Which of 11 sheets that contain selenium has an electron affinity of 4.337 eV, within 0.060 eV? The electron affinity is calculated with r2SCAN+rVV10 in VASP 6.6.1, one candidate at a time. Geometries come from a prior relaxation with PBE+D3(BJ). The band gap of each candidate, known from earlier calculations, is listed below.

```json
[
  {"candidate": "ZrSnSe2S2", "form": "2 layers", "band gap (eV)": 0.0},
  {"candidate": "PtSe2", "form": "parallel, Se over Pt", "band gap (eV)": 0.8},
  {"candidate": "GeSn2Se6", "form": "single layer", "band gap (eV)": 0.6},
  {"candidate": "Bi2Se2S", "form": "parallel, Se over Bi", "band gap (eV)": 0.9},
  {"candidate": "MoSe2", "form": "turned 180°, Se over a hollow", "band gap (eV)": 1.3},
  {"candidate": "Ta2Se5", "form": "single layer", "band gap (eV)": 1.0},
  {"candidate": "Sb2TeSe2", "form": "2 layers", "band gap (eV)": 0.6},
  {"candidate": "GeSnSe4", "form": "2 layers", "band gap (eV)": 0.4},
  {"candidate": "Bi2SbAsTe5Se", "form": "single layer", "band gap (eV)": 0.7},
  {"candidate": "HfSeS", "form": "3 layers", "band gap (eV)": 0.9},
  {"candidate": "TiSn3Se8", "form": "2 layers", "band gap (eV)": 0.4}
]
```

The choice is guided by earlier results for sheets that contain selenium: a larger band gap usually comes with a smaller electron affinity.

The search starts with TiSn3Se8, which gives 5.910 eV. This is too high, so the next candidate has a larger band gap: MoSe2, with 1.3 eV. It gives 4.005 eV. The last two results, joined by a straight line, suggest a band gap of about 1.1 eV. The nearest candidate still available is Ta2Se5 at 1.0 eV. It gives 5.372 eV. No candidate was found for the target of 4.337 eV. The expected band gap lies between 1.0 eV and 1.3 eV, as set by the results and the search rule, and no untried candidate has a value there. MoSe2 came closest, with 4.005 eV.